For Sr2NbAlO6 (P4/mmm), we seek the strain along [001] under uniaxial stress giving a volume per atom of 12.10 Å³, with a tolerance of 0.01 Å³, from HSE06 calculations carried out in VASP. Calculations are available only at -2, -1, 0, +1 and +2 %.

The calculation at 0 %, the starting point, gives 11.97 Å³. It is known that stretching a crystal usually gives it more volume. As the result was too low, the search moved to +1 % and obtained 12.03 Å³. A straight line through the two most recent points meets the target near +2.2 %. The run at +2 %, the nearest possible setting, yields 12.10 Å³. This result lies within the tolerance, which ends the search after three runs.